Task: find the thickness of a hydrogen-capped film with (110) faces at which the electron affinity of SiC (zinc blende) reached 3.367 eV, within 0.030 eV. Calculations were run with PBE in ABINIT. We could run the calculations at 6.2, 9.3, 12.4 and 15.5 Å, and at no other settings.

First run at 12.4 Å: 3.244 eV. Since the value was too low and one run gave no direction, the next run was placed at 6.2 Å. Result: 2.700 eV. The last step went the wrong way, so the next run was at 15.5 Å, on the other side. It gave 3.368 eV. This result was close enough to the target of 3.367 eV, within the tolerance, and the search was finished.